Calculations with PET-OMAD-S, run in UPET, are used here to find which of 8 crystals of the Cu3Au type has a minimum optical phonon frequency of 64.5 cm⁻¹, within a tolerance of 2.0 cm⁻¹, testing one candidate at a time.

Earlier calculations already provide the mean nearest-neighbour distance of each candidate, as listed below.

| candidate | mean nearest-neighbour distance (Å) |
|---|---|
| CuAg3 | 2.79 |
| ScIn3 | 3.14 |
| YIn3 | 3.23 |
| Zr3Hf | 3.15 |
| Al3Cu | 2.75 |
| LaIn3 | 3.32 |
| TiIr3 | 2.71 |
| LaBi3 | 3.51 |

Earlier results for crystals of the Cu3Au type show that those with a larger mean nearest-neighbour distance mostly have a lower minimum optical phonon frequency. This trend guides the choice among the candidates.

1. The calculation for LaIn3, the first candidate, gives 72.4 cm⁻¹.
2. The result is above the target. Turning to a crystal with a larger mean nearest-neighbour distance, we pick LaBi3 (3.51 Å) and get 64.7 cm⁻¹.

With this, the target of 64.5 cm⁻¹ is met within the tolerance, and the search among the crystals is over.